# Dependence of the volume per atom of HfTiMo2CN3 (P3m1) on strain along [1-100] under uniaxial stress

We sought the strain along [1-100] under uniaxial stress at which the volume per atom of HfTiMo2CN3 (P3m1) reaches 10.69 Å³ within 0.01 Å³, using PBE calculations in VASP 6.6.1. Calculations are available only at the following settings: 0, +1.2, +2.4 and +3.6 %.

At 0 %, the calculation gives 10.67 Å³. It is known that stretching a crystal usually gives it more volume. As the value so far was too low, the search moved to +1.2 %, where the result was 10.72 Å³. Although the target of 10.69 Å³ is bracketed by the results at the adjacent settings 0 % and +1.2 %, neither result lies within the tolerance. Of the two, 0 % comes closest, giving 10.67 Å³. Interpolating linearly between them places the target near +0.5 %.